Target: a volume per atom of 12.284 Å³ for TiWO5 (Amm2), tolerance 0.030 Å³. Variable: biaxial strain in the (010) plane. Calculations: PBEsol in CP2K 2026.2. The set of permitted settings is -3, -2, -1 and 0 %. Runs outside this set are not possible.

At 0 %, the first result is 12.861 Å³. The current value is too high. Since stretching a crystal usually gives it more volume, the next run uses -1 %. It gives 12.670 Å³. By a linear estimate, the target lies at about -3.0 %. Running at the nearest available setting, -3 %, gives 12.285 Å³. This is within tolerance of the target, and the search ends.